Candidates from crystals of space group Pmm2 with a prescribed maximum zone-centre phonon frequency without LO shift

This section describes a search among 16 crystals of space group Pmm2 for a maximum zone-centre phonon frequency without LO shift of 717 cm⁻¹ (tolerance 20 cm⁻¹). Candidates were calculated sequentially with PBEsol in GPAW. Each candidate's volume per atom is already known from earlier calculations, and the values are tabulated as follows.

| candidate | volume per atom (Å³) |
|---|---|
| PbSnS2 | 24.8 |
| MgZnTeSe | 27.2 |
| TaSiSnC | 16.5 |
| InCuSeS | 22.4 |
| CdHgTeSe | 31.3 |
| YAgSO | 17.8 |
| BeCd2HgSe4 | 25.0 |
| LiScTeS | 21.7 |
| Ba2TaAsO6 | 14.2 |
| CaPbPBr | 37.0 |
| Ge2SeS | 20.6 |
| Si11Ge | 20.3 |
| Si2GeSn | 23.9 |
| MgGeCS | 16.7 |
| Al4SbAs3 | 24.4 |
| CdGeCS | 17.6 |

Among crystals of space group Pmm2, a larger volume per atom has in earlier results mostly gone with a lower maximum zone-centre phonon frequency without LO shift. The selection of candidates was guided accordingly.

1. Starting with CdHgTeSe, the calculated maximum zone-centre phonon frequency without LO shift is 171 cm⁻¹.
2. Being below the target, this result points to a smaller volume per atom. MgGeCS, with 16.7 Å³, was therefore calculated next and gives 712 cm⁻¹.

This crystal is therefore the one sought, and the search ends here.